# Among crystals that contain cobalt, a crystal with the wanted formation energy

Which of 12 crystals that contain cobalt has a formation energy of 0.1200 eV/atom, within 0.0200 eV/atom? To answer this, we run PET-OMat-S calculations in UPET, one candidate at a time. From earlier calculations, I already know the mean nearest-neighbour distance of every candidate:

```json
[
  {"candidate": "FeCoNiPb (F-43m)", "mean nearest-neighbour distance (Å)": 2.6459},
  {"candidate": "Ta4Co7Ni (C2/m)", "mean nearest-neighbour distance (Å)": 2.5072},
  {"candidate": "CoNi2IrSi8 (C2/m)", "mean nearest-neighbour distance (Å)": 2.3415},
  {"candidate": "TiCo6Si6 (P6/mmm)", "mean nearest-neighbour distance (Å)": 2.3571},
  {"candidate": "InCoNi (P3m1)", "mean nearest-neighbour distance (Å)": 2.5693},
  {"candidate": "CoCu2SnSe4 (C2)", "mean nearest-neighbour distance (Å)": 2.4300},
  {"candidate": "CrCo2ReP2 (Pmn2_1)", "mean nearest-neighbour distance (Å)": 2.2313},
  {"candidate": "SrCo2SeC (I4mm)", "mean nearest-neighbour distance (Å)": 2.2544},
  {"candidate": "Co2NiRuSi8 (C2/m)", "mean nearest-neighbour distance (Å)": 2.3324},
  {"candidate": "AlFeCo2 (Cmmm)", "mean nearest-neighbour distance (Å)": 2.4567},
  {"candidate": "Co2Ni2SiGe3 (P1)", "mean nearest-neighbour distance (Å)": 2.3267},
  {"candidate": "CoSi (rock salt)", "mean nearest-neighbour distance (Å)": 2.3358}
]
```

To choose the next candidate, I rely on earlier results for crystals that contain cobalt: those with a larger mean nearest-neighbour distance mostly have a higher formation energy.

We start with AlFeCo2, whose formation energy comes out at −0.3372 eV/atom. This is below the target, so we pick a crystal with a larger mean nearest-neighbour distance next: FeCoNiPb, with a mean nearest-neighbour distance of 2.6459 Å. It gives 0.3420 eV/atom. A straight line through the last two results places the target at a mean nearest-neighbour distance of about 2.5841 Å. Of the remaining candidates, InCoNi comes closest (2.5693 Å), and it gives 0.1242 eV/atom. That is close enough to 0.1200 eV/atom, and the search ends with this crystal.